We search for the biaxial strain in the (0001) plane at which the band gap of W2Te3Se (P3m1) reaches 0.481 eV within 0.030 eV, computing each run with rVV10 in the unnamed code. Runs are possible only at 0, +1.2, +2.4 and +3.6 %, and the search therefore stays within this set.

We start at 0 % and obtain 0.688 eV. An extreme setting opens the search, and its result exceeds the target. The remaining candidates therefore all lie on one side. The protocol now runs +1.2 % and records 0.495 eV. This lies within the tolerance, and the search ends after two runs.